Screening of crystals that contain molybdenum for a target minimum direct gap

Among 14 crystals that contain molybdenum, one with a minimum direct gap of 1.995 eV (tolerance 0.050 eV) is sought. Each candidate is calculated in turn at the G0W0@PBE level in VASP 6.6.1. The crystal structures had been relaxed with rev-vdW-DF2 before these calculations.

The table below gives the mean atomic mass for each candidate.

| candidate | structure | mean atomic mass (u) |
|---|---|---|
| WMoTe4 | P-6m2 | 131.7 |
| MoTeSe | P-6m2 | 100.8 |
| WMoSe4 | Cc | 99.3 |
| WMo3Se8 | Pmm2 | 92.0 |
| Mo2Te3S | P3m1 | 101.1 |
| MoTeSe | P6_3mc | 100.8 |
| MoS2 | R3m | 53.4 |
| WMoSe2S2 | P3m1 | 83.6 |
| W3MoSe3S5 | Pm | 87.1 |
| WMoSe4 | P-6m2 | 99.3 |
| MoS2 | P6_3/mmc | 53.4 |
| WMoTe3S | P3m1 | 115.8 |
| WMoSe4 | Pmma | 99.3 |
| MoSe2 | R3m | 84.6 |

Earlier results show that minimum direct gaps of crystals that contain molybdenum mostly fall as their mean atomic masses rise. The choice of candidates follows this.

1. First run: W3MoSe3S5, with a minimum direct gap of 1.720 eV.
2. Since the value is below the target, WMoSe2S2 is chosen next for its lower mean atomic mass of 83.6 u. It yields 1.974 eV.

The result matches the target, which identifies this crystal as the one sought and ends the search.